# Screening crystals that contain tantalum for a target maximum zone-centre phonon frequency without LO shift

The task is to find which of 13 crystals that contain tantalum has a maximum zone-centre phonon frequency without LO shift of 698 cm⁻¹, within 20 cm⁻¹. The maximum zone-centre phonon frequency without LO shift is calculated for one candidate at a time with PET-MAD-S 1.6 in UPET. Values of the bulk modulus, known from earlier calculations, are available for every candidate:

| candidate | bulk modulus (GPa) |
|---|---|
| TaNbRu2 (P4/mmm) | 194 |
| TaNbMo3 (Cm) | 169 |
| Ta2S5 (I4/mmm) | 63 |
| Hf2TaCN2 (Pm) | 237 |
| TaNbN2 (Pc) | 275 |
| Ta4Nb4As3P5 (Pm) | 167 |
| TaVN2 (P-6m2) | 286 |
| TiTaNb2C4 (P2/m) | 236 |
| TiTa2NbAl12 (Pmmm) | 120 |
| HfTaSi (Pnma) | 150 |
| TiTaAl4 (Amm2) | 116 |
| Ta2Si3Ge (Amm2) | 153 |
| Ta2NbN3 (Imm2) | 272 |

The choice of candidate follows a trend from earlier results for crystals that contain tantalum: where the bulk modulus is higher, the maximum zone-centre phonon frequency without LO shift is mostly higher as well. The search starts with Hf2TaCN2, which gives 644 cm⁻¹. The result is too low, so the next candidate has a higher bulk modulus: Ta2NbN3, with 272 GPa. It gives 716 cm⁻¹. This crystal is the one that was looked for, and the search ends after two runs.